The task is to find out at which share of Zn replaced by Mg the mean nearest-neighbour distance of Zn5HgSe2S4 (Cm) equals 2.48 Å, within 0.01 Å, using calculations with PET-OMAD-S in UPET. One practical point before we go on: calculations can be done only at 0, 20, 60, 80 and 100 %.

The first run, at 60 %, gives 2.42 Å. That is too low, and one run alone does not tell us which way to go, so we make a second run at 0 %. It gives 2.36 Å. We went the wrong way with the last step, so we switch to the other side and run at 80 %. This gives 2.44 Å. Good direction, but not enough. We try 100 %, further on, which gives 2.48 Å. This falls within the tolerance, so the search is finished.